Tuning the density of VMo2Si2N5 (R3m) by strain along [0001] under uniaxial stress

My aim in this section is to find the strain along [0001] under uniaxial stress at which VMo2Si2N5 (R3m) attains a density of 7.052 g/cm³, to within 0.007 g/cm³. The calculations were done with PBEsol, using the unnamed plane-wave code. The available data are limited to the settings -1.5, -0.75, 0, +0.75 and +1.5 %.

I started the search at 0 %, where the value comes out as 7.016 g/cm³. The value so far is too low. Since stretching a crystal usually lowers its density, I move to -1.5 %, which gives 7.082 g/cm³. A linear estimate from the last two results places the target near -0.82 %. I therefore ran at -0.75 %, the closest setting available, which gives 7.050 g/cm³. The result falls within the tolerance, and three runs were enough to reach it.